For NiSi2 (fluorite), we search for the share of Si replaced by Ge that brings the lattice parameter a to 5.40 Å. A result within 0.01 Å counts as a match. The method is PBEsol, and the program is VASP. Only the following settings are possible for the runs: 0, 37.5, 50, 75 and 100 %.

We start at 75 %. The result is 5.60 Å. The value is too high. With only one run, we do not know which direction helps. We try 100 % next and get 5.67 Å.

The last two runs give a linear estimate of about 4 %. The nearest available setting is 0 %. It gives 5.40 Å. This is within the tolerance of the target, so the search ends.